A chosen mean nearest-neighbour distance for LiNbO3 (R-3), reached by varying the thickness of a film with (0001) faces

The question is at what thickness of a film with (0001) faces the mean nearest-neighbour distance of LiNbO3 (R-3) equals 1.9459 Å, give or take 0.0010 Å. Each run is a PET-OMat-S calculation in UPET 0.3.1. The choice is limited to 4.7, 9.4, 14.2 and 18.9 Å. Settings in between can't be run.

The search begins at 18.9 Å, with a result of 1.9503 Å. Too high on the first run, at the edge of the range. Only one direction is left to search. With 14.2 Å, the result is 1.9465 Å. This meets the target, and we stop.